I wanted to find, among 12 crystals that contain sulfur, one with a shear modulus of 4.8 GPa give or take 1.0 GPa. Each candidate was calculated in turn with r2SCAN in GPAW.

I collected the volume per atom of the candidates from earlier calculations in this table:

| candidate | structure | volume per atom (Å³) |
|---|---|---|
| Mg3HgSe2S2 | P3m1 | 25.375 |
| Hg3Se2S | I-4m2 | 28.614 |
| PdPtS2 | I4_122 | 18.750 |
| Li2S | antifluorite | 15.545 |
| Cs4SeS | R-3m | 47.740 |
| Cs2AlGaS4 | C2 | 31.404 |
| CdS | zinc blende | 25.304 |
| ZnBeGaCuS4 | I-4 | 17.769 |
| CsLiS | P6_3/mmc | 27.943 |
| HgS | P6_3mc | 26.311 |
| Ga2GeS | I-42d | 22.191 |
| Al3CuAs2S2 | P-4m2 | 20.629 |

In earlier results for crystals that contain sulfur, the ones with a larger volume per atom mostly had a lower shear modulus, which is what I used here. I started with Li2S, which gives 34.5 GPa. This is too high, so a crystal with a larger volume per atom is next: Cs2AlGaS4, with 31.404 Å³. It gives 8.0 GPa. Since the value is too high, the next choice is Cs4SeS, whose volume per atom is larger at 47.740 Å³. The result is 5.3 GPa. So this crystal is the answer, after three runs.